Using PW91 in FLEUR, we calculate the effective electron mass of 9 crystals that contain bismuth one by one until we find a value within 0.01 mₑ of 0.44 mₑ. Structural relaxation was done separately, with PBEsol, ahead of the calculations reported here.

Previous calculations provide the minimum direct gap for every candidate:

| candidate | structure | minimum direct gap (eV) |
|---|---|---|
| NaBiSe2 | R-3m | 1.3 |
| NaBiS2 | R-3m | 1.6 |
| Bi2SeO2 | I4/mmm | 1.5 |
| BiF3 | ReO3 type | 3.1 |
| Bi2SeCl2O | P-4m2 | 1.5 |
| LuAl2BiO6 | Fm-3m | 2.6 |
| Na2NbBiO6 | R-3 | 1.6 |
| K2NbBiO6 | Fm-3m | 0.5 |
| AlBiO3 | R3c | 3.1 |

Earlier results for crystals that contain bismuth show that those with a larger minimum direct gap mostly have a larger effective electron mass. We use this to guide the choice of the next candidate.

Run 1: Bi2SeO2, giving 0.17 mₑ. The result falls short, so we pick BiF3, with a larger minimum direct gap of 3.1 eV. Its result is 0.44 mₑ. That meets the requirement, and this crystal is the one the search was after. The search took two runs.